### Matching a target band gap of GaP (zinc blende) through adjustment of the biaxial strain in the plane normal to [111]

At which biaxial strain in the plane normal to [111] does the band gap of GaP (zinc blende) come to 1.70 eV, within a tolerance of 0.02 eV? Calculations with r2SCAN, carried out in the unnamed plane-wave code, are used to answer this. Runs were possible at 0, +0.42, +0.83, +1.25, +1.67, +2.08 and +2.5 % only, and the discussion below is confined to these settings.

Beginning at 0 %, the first run returns 1.85 eV. The value obtained at the extreme setting used first is too high. This leaves only the settings on one side to be examined, beginning with +1.25 %, for which the calculation gives 1.71 eV. With this result, the target of 1.70 eV is met within the tolerance, and the search concludes after two runs.